We require a crystal, from 10 crystals that contain zirconium, whose formation energy is -2.80 eV/atom (tolerance 0.10 eV/atom). Each candidate is calculated in turn with VASP at the PBEsol level. For each candidate, the volume per atom from previous calculations is tabulated below.

\begin{tabular}{lr}
\hline
candidate & volume per atom (Å³) \\
\hline
BaSrZr2O6 (P4/mmm) & 14.416 \\
Zr3Hf3N4O6 (Cm) & 13.877 \\
ZrHf2SiO8 (Amm2) & 10.592 \\
BaZrSnPbO6 (Pmmm) & 14.137 \\
Zr4WSi5 (R-3m) & 18.294 \\
Zr2Hf3N5 (I4/mmm) & 11.513 \\
ZrMoSnC (Pmm2) & 18.710 \\
ZrSi2GeO8 (Cm) & 10.498 \\
Sr2ZrSnO6 (P4/mmm) & 13.761 \\
Zr4Sb4C (I4/mmm) & 29.921 \\
\hline
\end{tabular}

Earlier results for crystals that contain zirconium show that those with a larger volume per atom mostly have a higher formation energy. This guides the choice of candidates.

1. First candidate: BaZrSnPbO6, giving a formation energy of -2.44 eV/atom.
2. Being too high, this points towards a smaller volume per atom. The candidate Sr2ZrSnO6, with a volume per atom of 13.761 Å³, gives -2.85 eV/atom.

This is the crystal sought, and the search ends after two runs.